Adjustment of biaxial strain in the (001) plane to obtain a prescribed volume per atom for SiO2 (rutile)

It is to be determined at which biaxial strain in the (001) plane the volume per atom of SiO2 (rutile) reaches 7.665 Å³, within 0.010 Å³. This is answered by calculations with r2SCAN+rVV10 in VASP 6.6.1. Runs are possible at the following settings only: -0.75, 0, +0.75 and +1.5 %.

Starting at 0 %, the first result is 7.758 Å³. So far the result is too high. It is known that stretching a crystal usually gives it more volume. The search is therefore moved to -0.75 %, and 7.672 Å³ is obtained. This is within the tolerance around the target of 7.665 Å³, and the search is ended after two runs.